Exercise: at which share of In replaced by Ga does the volume per atom of In2SbAs (P-4m2) reach 26.9 Å³, within 0.3 Å³? We answer this with r2SCAN calculations in the unnamed plane-wave code. Consider only 0, 25, 50, 75 and 100 %, since runs at any other setting are not possible here.

At 25 %, the calculation yields 30.2 Å³. This is too high. One run does not show which direction lowers the value, so a second run is made at 50 %. It gives 28.7 Å³. A straight line through the last two runs reaches the target at about 80 %. The nearest available setting is 75 %, which gives 27.1 Å³. The value is accepted. In total, three runs were made.